For LiMg6GaO8 (P4/mmm), we vary the strain along [110] under uniaxial stress until the density matches 3.85 g/cm³ to within 0.01 g/cm³, calculated with PBE in VASP. The accessible settings are restricted to -2, -1, 0, +1 and +2 %.

The search begins at 0 %, with a result of 3.83 g/cm³.

The value obtained so far is too low. It is known that stretching a crystal usually lowers its density, so the search moves to -1 % and obtains 3.85 g/cm³. This lies within the tolerance, and the search ends after two runs.